Finding a crystal of chosen minimum direct gap among crystals that contain hafnium

This brief searches 12 crystals that contain hafnium for a minimum direct gap of 3.1 eV within 0.2 eV. Candidates are calculated one by one with r2SCAN in VASP 6.6.1.

For each candidate, the mean nearest-neighbour distance from earlier calculations is as follows.

| candidate | structure | mean nearest-neighbour distance (Å) |
|---|---|---|
| BaMgZrHfO6 | I-4 | 2.1610 |
| Hf2SiGeO8 | I-4m2 | 1.7538 |
| HfTiO4 | P4/nbm | 1.9204 |
| BaCaZrHfO6 | I-4 | 2.1874 |
| Hf3SnO8 | C222 | 2.0494 |
| HfZnCu2S4 | I-4 | 2.3248 |
| Sr2HfTiO6 | Pmm2 | 2.1035 |
| HfAlAu | half-Heusler | 2.7010 |
| SrSc2HfO6 | P4/mmm | 2.1287 |
| ThHfSi2O8 | I-4m2 | 1.7375 |
| Hf2SN2 | P6_3/mmc | 2.2452 |
| HfSnS4 | P-4m2 | 2.5468 |

For crystals that contain hafnium, earlier data link a larger mean nearest-neighbour distance to a smaller minimum direct gap in most cases, and this steers the selection.

First comes HfZnCu2S4. Its minimum direct gap is 1.8 eV.

The last result is too low, so a crystal with a smaller mean nearest-neighbour distance comes next: Sr2HfTiO6, at 2.1035 Å. It gives 3.1 eV.

Close enough to 3.1 eV, so this crystal is the one looked for.